The question is which of 15 crystals that contain vanadium reaches a bulk modulus of 164.9 GPa, within 10.0 GPa. We answer it by calculating one candidate after the other with PBE in the unnamed code.

We start from values of volume per atom that were already calculated for every candidate:

| candidate | structure | volume per atom (Å³) |
|---|---|---|
| V2MnCoAs2 | R3m | 14.061 |
| V2MnCoBi2 | R3m | 17.681 |
| NbVS4 | Pmma | 27.896 |
| V2In4O7 | P-3m1 | 18.366 |
| NbVSi2 | Pmmm | 14.518 |
| V2Mo | cubic Laves | 14.344 |
| Sr2ZrVO6 | P4/mmm | 13.039 |
| NbVZnCdO7 | P1 | 14.569 |
| Hf2V2WMo | C2/m | 17.246 |
| HfVN2 | P-6m2 | 10.232 |
| HfVN2 | Pmmn | 10.207 |
| NbVO4 | Pmma | 17.916 |
| HfVO4 | I4_1md | 11.409 |
| TaV2 | cubic Laves | 15.118 |
| Ta2VB6 | R-3m | 8.840 |

Earlier results for crystals that contain vanadium show that those with a larger volume per atom mostly have a lower bulk modulus. We use this to guide the choice.

Starting with NbVZnCdO7, we obtain 77.3 GPa. Since we are below the target, we choose a crystal with a smaller volume per atom. HfVN2 (Pmmn), at 10.207 Å³, gives 274.6 GPa. The last two results, joined by a straight line, reach the target at a volume per atom of roughly 12.632 Å³. Sr2ZrVO6, with 13.039 Å³, is the nearest candidate left, and its result is 162.9 GPa. That is close enough to the target of 164.9 GPa, so this crystal is our answer.